Which of 8 crystals of space group Fd-3m has a density of 8.2 g/cm³, within 0.3 g/cm³? The density is calculated one candidate at a time with optB88-vdW in CP2K 2026.2. Known values of the mean atomic mass for all candidates:

```json
[
  {"candidate": "Ge3N4", "mean atomic mass (u)": 39.1},
  {"candidate": "SiO2", "mean atomic mass (u)": 20.0},
  {"candidate": "Ge3Sb4", "mean atomic mass (u)": 100.7},
  {"candidate": "Hf3N4", "mean atomic mass (u)": 84.5},
  {"candidate": "LiIn", "mean atomic mass (u)": 60.9},
  {"candidate": "SnO2", "mean atomic mass (u)": 50.2},
  {"candidate": "GeO2", "mean atomic mass (u)": 34.9},
  {"candidate": "Ta", "mean atomic mass (u)": 180.9}
]
```

Among crystals of space group Fd-3m, earlier results link a higher mean atomic mass to a higher density in most cases. We use this to choose.

We start with SiO2, which gives 1.9 g/cm³.

Too low. Next is Hf3N4, whose mean atomic mass is higher at 84.5 u. The result is 10.7 g/cm³.

A straight line through the last two results puts the target at a mean atomic mass of about 66.2 u. Of those left, LiIn is nearest, with 60.9 u. It gives 4.9 g/cm³.

The search ends without a match. Based on the results so far and the search rule, the wanted crystal should have a mean atomic mass between 60.9 u and 84.5 u. No untried candidate falls in that range. The closest result was for Hf3N4, at 10.7 g/cm³.